Runs with rVV10 in the unnamed plane-wave code were used to locate the pressure at which the band gap of ScPbPBr2 (P-6m2) equals 0.42 eV to within 0.03 eV. We can run the calculations at 0, 1.5, 3 and 4.5 GPa and at no other setting.

A first calculation at 0 GPa returns 0.96 eV.

The opening run was at the limit of the settings and gave too high a value. All other settings are therefore on the same side, and 3 GPa came next. It returned 0.57 eV.

A linear estimate from the last two points puts the target near 4.2 GPa. The closest setting that can be run is 4.5 GPa, and it gives 0.40 eV.

That result is within the tolerance of the target, which ends the search.